The question is at which pressure the change in volume per atom of CoPtO2 (R-3m) reaches -1.97 %, within 0.10 %. This can be answered with calculations using PET-MAD-S 1.6 in UPET. Only the following settings can be run: 1.5, 3, 4.5 and 6 GPa.

At 4.5 GPa the result is -1.76 %.

Too high so far. To see which way the value moves, a second run at 6 GPa is needed, and it gives -2.30 %. No setting hits the target. The target of -1.97 % lies between the results for 4.5 GPa and 6 GPa, which are neighbouring settings, but neither result is within tolerance. The closest is 4.5 GPa, with -1.76 %. A straight line between the two results reaches the target at about 5.1 GPa.